The aim was a mean nearest-neighbour distance of 1.9827 Å for Mg5ZnO6 (P31m), within 0.0009 Å, by varying the biaxial strain in the (10-10) plane. Calculations used r2SCAN in VASP. Only 0, +1, +2 and +3 % are available as settings for the runs.

The first run, at +2 %, gives 1.9772 Å. It is known that stretching a crystal usually moves its atoms apart. The result so far was too low, so the next setting was +3 %. This gave 1.9832 Å.

This meets the target within the tolerance. The search required two runs. An interpolation between the runs places exactly 1.9827 Å at about +2.92 %.